Searching crystals of space group Pmmm that contain silicon for a given shear modulus

The task is to find, among 10 crystals of space group Pmmm that contain silicon, a crystal with a shear modulus of 78.11 GPa within 2.00 GPa. We use PBE in VASP and treat the candidates one by one.

For each candidate, the formation energy is already known from previous calculations. The table collects these values.

\begin{tabular}{lr}
\hline
candidate & formation energy (eV/atom) \\
\hline
Hf4SiGeSn2O16 & -2.64 \\
ZrTaSi2 & -0.36 \\
HfSi2SnO8 & -2.35 \\
VCoSi2 & -0.34 \\
Si2GeSnO8 & -1.95 \\
NbVSi2 & -0.30 \\
Hf2SiSnO8 & -2.68 \\
TiVSi2 & -0.41 \\
ZrVSi2 & -0.34 \\
HfSiGeSnO8 & -2.17 \\
\hline
\end{tabular}

The choice of the next candidate follows a trend seen in earlier results for crystals of space group Pmmm that contain silicon: a higher formation energy mostly comes with a lower shear modulus. The search starts with Hf4SiGeSn2O16. Its shear modulus is 99.46 GPa. We are above the target and move to Si2GeSnO8, whose formation energy of -1.95 eV/atom is higher. This gives 129.39 GPa. Against the rule of thumb, the result for Si2GeSnO8 moves away from the target. The formation energy is thus only part of the picture, and we go on. Since the result exceeds the target, the next candidate has a higher formation energy. We take NbVSi2 (-0.30 eV/atom) and find 76.88 GPa. This crystal matches the target 78.11 GPa and ends the search after three runs.